The aim was to find which of 13 crystals that contain rubidium had a formation energy of -1.21 eV/atom, within 0.09 eV/atom. The formation energy was calculated for one candidate at a time with PBE in VASP. The table below lists the known mean atomic mass of each candidate.

```
candidate,structure,mean atomic mass (u)
RbAu5,P6/mmm,178.39
Rb7CrAs4,Pmn2_1,79.16
RbAlSiO4,P6_3,29.22
CsRbSn2Cl6,P4/mmm,66.85
Rb3AgO2,R-3c,66.05
Rb2PtBr3Cl3,R3m,79.12
CsRbPb2Br6,P4/mmm,111.22
Rb3Fe4Ge16,I4/mmm,71.39
CsRbCd2F6,Fm-3m,55.72
Rb4MoSeS3,R3m,68.11
Rb2SnCl6,Fm-3m,55.82
CsRbNi2Cl6,P-6m2,54.85
Rb5Ca2As3,I4/mmm,73.23
```

The choice was guided by earlier results for crystals that contain rubidium, in which a higher mean atomic mass mostly went with a higher formation energy.

First, Rb3Fe4Ge16 was calculated: 0.08 eV/atom.

The value was above the target. A lower mean atomic mass was needed, and RbAlSiO4, at 29.22 u, gave -2.79 eV/atom.

A linear estimate from the last two results pointed to a mean atomic mass of about 52.44 u. The nearest remaining candidate was CsRbNi2Cl6 (54.85 u), which gave -1.23 eV/atom.

This was the crystal that was sought, and the search stopped after three runs.